# Strain along [010] under uniaxial stress as a means of setting the volume per atom of HfO2 (Pca2_1)

The aim is to find, by calculation with PBEsol in Quantum ESPRESSO, the strain along [010] under uniaxial stress for which the volume per atom of HfO2 (Pca2_1) equals 10.89 Å³ within 0.01 Å³. Calculations are available at -2.4, -1.6, -0.8 and 0 % and at no other settings.

The search opens with a run at 0 %, which gives 11.01 Å³. It is known that stretching a crystal usually gives it more volume. Given a value that is too high, the search turns to −0.8 %, where the result is 10.97 Å³. Drawing a straight line through the two latest points, one expects the target at roughly −2.40 %. At −2.4 %, the nearest setting available, the calculation gives 10.89 Å³. That is close enough to the target of 10.89 Å³, so no further run is needed.